We look for the strain along [001] under uniaxial stress that gives NiPtGe (Pm) a transverse strain of -0.5 %, within 0.1 %. Each run is a PBEsol calculation in VASP 6.6.1. Pick the setting from this list: -2, -1, +1 and +2 %. Other values cannot be run.

First we calculate at +2 %. This gives -0.9 %.

So far the result is too low. We use a known fact here: a crystal that is stretched in one direction usually shrinks across it. This points to +1 %, which gives -0.4 %.

This is close enough to -0.5 %. We stop after two runs.

If we interpolate between the runs, we get exactly -0.5 % at about +1.20 %.